Matching a wanted maximum gap near the Fermi level within aluminium-doped crystals

Among 12 aluminium-doped crystals, I looked for one with a maximum gap near the Fermi level of 1.29 eV, within 0.09 eV. I calculated the maximum gap near the Fermi level with PBE in VASP 6.6.1, one candidate at a time.

The table below lists the distance to the site's neighbours of each candidate, taken from earlier calculations.

```
candidate  crystal structure                      defect  mean distance to neighbours (Å)
Mg2SiSnN4                 C2  Al-doped, cell of 32 atoms                           1.9151
MgPb2SeS2               Immm  Al-doped, cell of 30 atoms                           2.5874
MgZn4O5                   Cm  Al-doped, cell of 30 atoms                           1.8111
Zn6SeS5                 P3m1  Al-doped, cell of 36 atoms                           2.3164
ZnSnO3                   R-3  Al-doped, cell of 40 atoms                           1.9578
Sn3N4                  Fd-3m  Al-doped, cell of 28 atoms                           1.9957
HfTiGe2O8              I-4m2  Al-doped, cell of 24 atoms                           1.7779
SiGe             zinc blende  Al-doped, cell of 32 atoms                           2.4696
MgZn3O4                P-43m  Al-doped, cell of 32 atoms                           1.8124
SiC                   P6_3mc  Al-doped, cell of 32 atoms                           1.9854
Mg4SiSnO8              F-43m  Al-doped, cell of 28 atoms                           1.9891
HfNiSn          half-Heusler  Al-doped, cell of 24 atoms                           2.5979
```

Among aluminium-doped crystals, the earlier calculations mostly pair a larger distance to the site's neighbours with a smaller maximum gap near the Fermi level. I applied this rule only to aluminium-doped crystals when choosing the next candidate.

The first candidate was Al-doped Mg2SiSnN4. Its maximum gap near the Fermi level came out as 2.21 eV.

Since the result was too high, the next candidate needed a larger distance to the site's neighbours. I chose Al-doped Zn6SeS5, with 2.3164 Å, and got 1.24 eV.

That matches the target of 1.29 eV within the tolerance, which makes this crystal the one sought. The search took two runs.